**Si2GeN4 (I-42d): transverse speed of sound controlled by share of Si replaced by Sn**

The transverse speed of sound of Si2GeN4 (I-42d) is to be brought to 3.10 km/s, within 0.04 km/s, by varying the share of Si replaced by Sn. Each run is a SevenNet-l3i5 calculation in SevenNet 0.13.0. Runs are possible only at the following settings: 25, 50, 75 and 100 %.

A first run at 75 % yields 3.20 km/s. Since the value is too high and the direction is not yet known, the next run is at 50 %. It gives 3.80 km/s. The last step went the wrong way. The next run, on the other side, is at 100 % and gives 3.09 km/s. The target 3.10 km/s is met within the tolerance, and the search ends.